Finding the share of B replaced by C that gives Nb3B2 (P4/mbm) a chosen formation energy

For Nb3B2 (P4/mbm), we search for the share of B replaced by C that brings the formation energy to -0.297 eV/atom, accepting any result within 0.020 eV/atom. All runs use r2SCAN in VASP. Runs are available at 0, 25, 50, 75 and 100 % and at no other settings.

The search opens with a run at 0 %, which gives -0.717 eV/atom. With the starting setting at the edge of what is available and its result below the target, the search can only proceed in one direction. It moves to 25 %, where the calculation returns -0.624 eV/atom. The last step did not go far enough, although its direction was right. A run further along, at 75 %, yields -0.381 eV/atom. Drawing a straight line through the last two points puts the target near 92 %. We run the closest available setting, 100 %, and obtain -0.294 eV/atom. That is within the tolerance, and the search stops here, after four runs in total.